This section determines the strain along [001] under uniaxial stress that brings the density of BaNi2As2 (I4/mmm) to 6.598 g/cm³ within 0.004 g/cm³. The calculations use PBE in VASP 6.6.1. We can run the calculation only at -2, -1, 0, +1 and +2 %.

We begin at 0 % and obtain 6.554 g/cm³. The value so far is too low. Since stretching a crystal usually lowers its density, the next run moves to −1 %, which gives 6.577 g/cm³.

From a linear estimate through the last two points, the target lies at about −1.9 %. At −2 %, the closest available setting, the calculation gives 6.600 g/cm³. This lies within the tolerance, and the search ends after three runs.

The table that follows records each of these runs, arranged in the order in which they took place.

\begin{tabular}{lr}
\hline
strain (\%) & density (g/cm³) \\
\hline
0 & 6.554 \\
-1 & 6.577 \\
-2 & 6.600 \\
\hline
\end{tabular}